## Thickness of a film with (11-20) faces as a control on the band gap of BeTe (wurtzite)

At which thickness of a film with (11-20) faces would the band gap of BeTe (wurtzite) come to 2.195 eV, within 0.030 eV? We answered this with PBEsol runs in Quantum ESPRESSO. Before these calculations, the crystal structures were relaxed with PBE. Only the settings 4, 8, 12 and 16 Å were accessible to the calculations.

The first run, at 16 Å, gave 2.113 eV. With the first run at one end of the range and its value too low, the remaining settings all lay on one side. We ran 8 Å next and obtained 2.356 eV. The results at 8 Å and 16 Å bracketed the target. A run at 12 Å, between the two, gave 2.197 eV. It was within the tolerance, so the search stopped there.